We determine the thickness of a film with (111) faces at which the density of states near the Fermi level of Ni (fcc) reaches 1.750 states/eV per atom, within 0.008 states/eV per atom, using PBEsol calculations in VASP 6.6.1. Calculations are available only at 4, 6, 8 and 10 Å.

The calculation at 8 Å, the starting point, gives 1.769 states/eV per atom. This is above the target, and a single run does not show which way to move, so a second run is made at 4 Å. It gives 1.907 states/eV per atom. The direction of the last step was wrong. The run at 10 Å, on the opposite side, yields 1.745 states/eV per atom. The target of 1.750 states/eV per atom is thus met within the tolerance, and the search stops here.